Finding the biaxial strain in the (001) plane that gives LaYO3 (C2/m) a set density

Which biaxial strain in the (001) plane gives LaYO3 (C2/m) a density of 6.237 g/cm³, within 0.010 g/cm³? Each run is a PBEsol calculation in VASP 6.6.1. Runs are limited to -3, -2, -1 and 0 %.

At -1 % the calculation gives 6.330 g/cm³.

Current value: too high. It is known that stretching a crystal usually lowers its density. This points to 0 % as the next setting, and it gives 6.237 g/cm³.

This meets the target within the tolerance, and no further runs are needed.